This section asks what strain along [110] under uniaxial stress brings the volume per atom of LaGa3Cu (I4mm) to 18.87 Å³. A tolerance of 0.01 Å³ applies, and the calculations use WC in SIESTA. The accessible settings are limited to -1, 0, +1 and +2 %.

The initial run is made at 0 % and gives 18.78 Å³. The value so far is too low. It is known that stretching a crystal usually gives it more volume. The next run therefore uses +1 %, which gives 18.88 Å³. This meets the target of 18.87 Å³ within the tolerance. Two runs were needed in total.